At which biaxial strain in the (001) plane does the in-plane stress of MnSiCO (Cm) reach 3.8 GPa, within 0.4 GPa? We answer this with calculations using MACE-MPA-0 in MACE. Runs are available at -1.5, -0.75, +0.75 and +1.5 % and at no other settings.

A first calculation at −1.5 % yields −4.5 GPa. Our current value is too low. Because more stretching needs more tensile stress, the next run uses −0.75 %, and the result is −2.2 GPa. A linear estimate from the last two runs points to about +1.21 %. The nearest setting available is +1.5 %, and there the result is 3.7 GPa. This is within the tolerance of the target, so the search ends here after three runs.